This search looks for a crystal among 12 crystals of space group Cc whose minimum optical phonon frequency comes to 62 cm⁻¹, to within 4 cm⁻¹. Each is calculated in turn with PET-OMat-S in UPET.

Mean nearest-neighbour distance of the candidates, from earlier calculations:

| candidate | mean nearest-neighbour distance (Å) |
|---|---|
| Ge2SnN4 | 1.88 |
| Ga2S3 | 2.27 |
| AlAgTeSe | 2.55 |
| NbGaBi | 2.83 |
| ScAgSeS | 2.52 |
| Li2VO3 | 1.94 |
| InCuSeS | 2.40 |
| Mg2ScVO6 | 1.91 |
| ZnSiAsP | 2.33 |
| Nb3AsP2 | 2.55 |
| Mg2VAlO6 | 1.81 |
| Hf3TiN2 | 2.18 |

The choice follows a trend seen before in crystals of space group Cc. A larger mean nearest-neighbour distance there mostly means a lower minimum optical phonon frequency.

1. The first crystal calculated is Ga2S3, with a minimum optical phonon frequency of 77 cm⁻¹.
2. Result too high. Next candidate InCuSeS, mean nearest-neighbour distance 2.40 Å, larger than before. Result 60 cm⁻¹.

The result is close enough to 62 cm⁻¹, so this crystal is the one. Search finished.